Objective: find the biaxial strain in the (010) plane at which the density of Ti2Ni2SiGe (P2_1/m) reaches 6.796 g/cm³, within 0.007 g/cm³. Method: LDA calculations in CP2K. The set of permitted settings is -1, -0.5, 0, +0.5 and +1 %. Runs outside this set are not possible.

Run 1 at -1 %: 6.904 g/cm³. Value so far: too high. Known behaviour: stretching a crystal usually lowers its density. Next setting: 0 %, result 6.832 g/cm³. A straight line through the last two runs reaches the target at about +0.50 %. The nearest available setting is +0.5 %, which gives 6.797 g/cm³. The target of 6.796 g/cm³ is met within tolerance, and the search stops here.